Our goal here: a volume per atom of 10.749 Å³ for CuBiH4 (Cmmm), within 0.070 Å³, by choosing the right pressure. All runs are done with rev-vdW-DF2 in VASP. You can pick from 0, 2, 4 and 8 GPa, and no other settings are possible for the runs.

The first setting is 0 GPa, which gives 11.316 Å³. We know that pressure lowers the volume per atom. With the current value too high, that points towards 4 GPa, and the run there gives 10.609 Å³. With the target between the results at 0 GPa and 4 GPa, the next setting is 2 GPa, which gives 10.938 Å³. The search ends without a match. The results for 2 GPa and 4 GPa, which sit next to each other, bracket the target of 10.749 Å³, yet both miss it by more than the tolerance. 4 GPa is closer, at 10.609 Å³, and a linear estimate puts the target at about 3.1 GPa.